We searched 11 crystals that contain aluminium for one with a mean nearest-neighbour distance of 2.56 Å (within 0.03 Å). Candidates were calculated one after another with PBE in CP2K.

Each candidate's mean atomic mass was available before the search:

\begin{tabular}{lrr}
\hline
candidate & structure & mean atomic mass (u) \\
\hline
AlW2Mo & Imm2 & 122.7 \\
Al4CdCo & Pmma & 46.5 \\
AlGa3In4N8 & Pm & 50.5 \\
TiAlCoIr & P4mm & 81.5 \\
Al4Tl4Sb3AsP4 & P3m1 & 93.1 \\
Al2GaSb2As & I-4m2 & 73.7 \\
AlGa4N5 & I-4m2 & 37.6 \\
Al3NiCu & P3m1 & 40.6 \\
GaAlN2 & P-6m2 & 31.2 \\
Y2AlGa2N5 & I-4m2 & 41.4 \\
AlGaCO & R3m & 31.2 \\
\hline
\end{tabular}

Earlier results for crystals that contain aluminium showed that those with a higher mean atomic mass mostly have a larger mean nearest-neighbour distance. This guided the choice of candidates.

A first calculation for Y2AlGa2N5 gave 2.05 Å.

This was too low, so a crystal with a higher mean atomic mass came next: Al4Tl4Sb3AsP4, whose mean atomic mass is 93.1 u. It gave 2.59 Å.

That matched the target of 2.56 Å, and no further crystals were checked.